Using r2SCAN in the unnamed code, we look for the uniaxial strain along z that brings the volume per atom of YN (rock salt) to 14.29 Å³, with a tolerance of 0.02 Å³. The available settings are limited to -3, -2.5, -2, -1.5, -1, -0.5 and 0 %.

We start at 0 % and get 14.67 Å³. Our current value is too high, and stretching a crystal usually gives it more volume. The search therefore moves to -1 %, which gives 14.52 Å³.

A linear estimate from the last two runs points to about -2.53 %. The nearest setting we can use is -2.5 %, and it gives 14.30 Å³. That is within the tolerance, so the search ends here.